The biaxial strain in the (001) plane at which the density of MgZn2CdSe4 (Pm) comes to 4.628 g/cm³, within 0.006 g/cm³, is sought. Calculations were performed with PBE in VASP. No settings other than -0.8, 0, +0.8 and +1.6 % were considered in the calculations.

First, a run at 0 % is performed, giving 4.670 g/cm³. The next run used +1.6 %, which gave 4.590 g/cm³. This setting was chosen on the side indicated by physics, since stretching a crystal usually lowers its density and the preceding value was too high. By a linear estimate from the last two runs, the target lies at about +0.84 %. The run is made at the nearest available setting, +0.8 %, and gives 4.630 g/cm³. The deviation from the target is within the tolerance. The search was therefore closed.